Runs with PBE+D3(BJ) in VASP 6.6.1 are used to find the strain along [1-100] under uniaxial stress at which W4SeS7 (P3m1) reaches a minimum direct gap of 1.27 eV. A deviation of up to 0.01 eV is accepted. Calculations can be done for 0, +0.8, +1.6 and +2.4 % and for no other setting.

We start at 0 %. The result is 1.40 eV.

The first run sat at the edge of the available settings. Its value came out too high. All remaining candidates lie on one side, and +1.6 % is next. It yields 1.31 eV.

By a linear estimate, the target lies at about +2.31 %. The next run is at +2.4 %, the nearest available setting. It yields 1.27 eV.

The result lies within the tolerance. No further runs are needed.

The following table collects every run, in order of execution.

\begin{tabular}{lr}
\hline
strain (\%) & minimum direct gap (eV) \\
\hline
0 & 1.40 \\
1.6 & 1.31 \\
2.4 & 1.27 \\
\hline
\end{tabular}